Which of 13 crystals that contain arsenic has a band gap of 1.191 eV, to within 0.080 eV? The band gap is calculated with LDA in SIESTA, one candidate at a time. It should be borne in mind that the atomic positions and cell shapes come from a prior relaxation with PBE. The mean atomic mass of each candidate is already known and is given in the table below.

| candidate | structure | mean atomic mass (u) |
|---|---|---|
| ScGaAs2 | R3m | 66.13 |
| Ga7AsP6 | Imm2 | 53.49 |
| AlAsO4 | P3_121 | 27.65 |
| Ga2InSbAs2 | P3m1 | 87.64 |
| Al5As2P3 | R3m | 37.77 |
| Li4CuAgAs2 | R3m | 43.63 |
| Al5AsP4 | I-4 | 33.37 |
| K4BeAsP | R3m | 38.76 |
| Na2TaAsO6 | R-3 | 39.78 |
| MnWAs | P4/nmm | 104.57 |
| Ga4InAs5 | R3m | 76.83 |
| Al3Ga2As5 | R3m | 59.50 |
| AlGaIn4As6 | C222 | 83.79 |

Earlier results for crystals that contain arsenic show that those with a higher mean atomic mass mostly have a smaller band gap. We use this to guide the choice.

1. We begin with Ga4InAs5, and its band gap is found to be 0.000 eV.
2. Since the value is too low, we choose Ga7AsP6, with a lower mean atomic mass of 53.49 u, and obtain 1.239 eV.

This is the crystal that meets the target of 1.191 eV, and we stop after two runs.